Of 12 crystals of two elements, one is sought whose isotopically pure lattice thermal conductivity at 300 K is 38.2 W/(m K), within 6.0 W/(m K). Runs use PBEsol in VASP, one candidate after another. The table lists the transverse speed of sound for each candidate, taken from earlier calculations.

```
candidate     structure  transverse speed of sound (km/s)
BaSe3           P-42_1m                             2.012
Si3Sn               R3m                             3.515
SnO2           I4_1/amd                             2.875
Al2O3              C2/m                             5.347
MoN2           P6_3/mmc                             5.458
AlAs           wurtzite                             3.208
ZnS              P6_3mc                             2.861
Be2C       antifluorite                             9.759
BeS            wurtzite                             5.199
MgTe2              Pa-3                             2.080
RuP2               Pnnm                             4.835
Si2Ge          I4_1/amd                             4.146
```

Earlier results for crystals of two elements show that those with a higher transverse speed of sound mostly have a higher isotopically pure lattice thermal conductivity at 300 K. This guides the choice here, though the rule is drawn from crystals of two elements only.

1. The search starts with BaSe3, whose isotopically pure lattice thermal conductivity at 300 K comes out at 1.1 W/(m K).
2. Too low. The next candidate should have a higher transverse speed of sound, so Si3Sn (3.515 km/s) is tried. It gives 50.5 W/(m K).
3. A straight line through the two latest results meets the target at a transverse speed of sound of about 3.141 km/s. AlAs (3.208 km/s) is the nearest still untried, and it gives 58.0 W/(m K).
4. AlAs does not follow the guide: its result is further off. Transverse speed of sound alone does not decide the matter, and the search continues. Since the value is too high, ZnS is chosen for its lower transverse speed of sound of 2.861 km/s. Its result is 39.1 W/(m K).

That settles it: ZnS, with 39.1 W/(m K), meets the target.